Which pressure gives Li2TiPbO4 (I-4m2) a lattice parameter c of 11.5898 Å? The tolerance is 0.0200 Å. Runs with PBE in VASP settle this. Each run must use one of the settings 0, 2, 4 and 6 GPa.

The search starts at 4 GPa. The value there is 11.7195 Å. The result up to now is too high. The relevant fact is that pressure usually shortens the lattice parameters. This points toward 6 GPa. At 6 GPa the value is 11.5839 Å. This is close enough to the target. No further runs are needed.